The aim is to find the biaxial strain in the (010) plane that brings the in-plane stress of ZrTi2VN4 (P2/m) to 11.31 GPa, within 1.00 GPa. Each run is a PBEsol calculation in VASP. For reference, the available settings are -2, -1, +1 and +2 %, and no others.

Starting at +1 %, the calculation gives 5.52 GPa. It is known that more stretching needs more tensile stress. With the current value too low, the next setting to try is +2 %, which yields 10.71 GPa. That is close enough to the target of 11.31 GPa, and the search stops here.